At what biaxial strain in the (0001) plane does the in-plane stress of SiO2 (P3_221) reach -1.459 GPa within 0.100 GPa? Runs with LDA in Quantum ESPRESSO settle this. Calculations are available only at -1.6, -0.8, +0.8 and +1.6 %, so the answer must be chosen from these settings.

The first run, at +0.8 %, gives 0.679 GPa.

The value so far is too high. Since more stretching needs more tensile stress, the next run uses -1.6 %, which gives -1.479 GPa. This agrees with the target of -1.459 GPa within the tolerance, so the search ends after two runs.